The question addressed here is at which strain along [001] under uniaxial stress the density of Y2FeCo3B4 (C222) comes to 6.47 g/cm³, allowing a deviation of 0.01 g/cm³. Calculations with PBEsol, run in GPAW, are used to answer it. Calculations in this data set can be run only at 0, +1.2, +2.4 and +3.6 %, and no intermediate settings are available.

The initial run is made at +2.4 % and gives 6.42 g/cm³. The result up to here was too low. Given that stretching a crystal usually lowers its density, the appropriate next setting was +1.2 %, and it gave 6.47 g/cm³. The result falls within the tolerance around the target 6.47 g/cm³, which ended the search after two runs.